The target is a density of 7.1 g/cm³, within 0.1 g/cm³, and the candidates are 13 crystals of space group Fm-3m that contain oxygen. Calculations with PET-OMat-S in UPET are run for one of them at a time.

The mean atomic mass is already known for each candidate, as listed below.

| candidate | mean atomic mass (u) |
|---|---|
| NiWPb2O6 | 75 |
| Sr2NiWO6 | 51 |
| Ba2TiSnO6 | 54 |
| Ba2MgIrO6 | 59 |
| Sr2TiSnO6 | 44 |
| La2TiCoO6 | 48 |
| Y2MnFeO6 | 38 |
| Ca6GeSnO2 | 46 |
| Li2NbVO6 | 25 |
| Sr2FeMoO6 | 42 |
| La2TiVO6 | 47 |
| Sr2AlBiO6 | 51 |
| La2VMnO6 | 48 |

Earlier results for crystals of space group Fm-3m that contain oxygen show that those with a higher mean atomic mass mostly have a higher density, and this guides the choice. Our first choice is Sr2TiSnO6. The result is 5.6 g/cm³. We are below the target, so we move to a higher mean atomic mass and take Ba2TiSnO6 (54 u). The result is 6.4 g/cm³. If we draw a straight line through the last two results, the target falls at a mean atomic mass of roughly 63 u. The closest candidate left is Ba2MgIrO6, at 59 u, which yields 7.1 g/cm³. This crystal satisfies the requirement, and we can stop after three runs.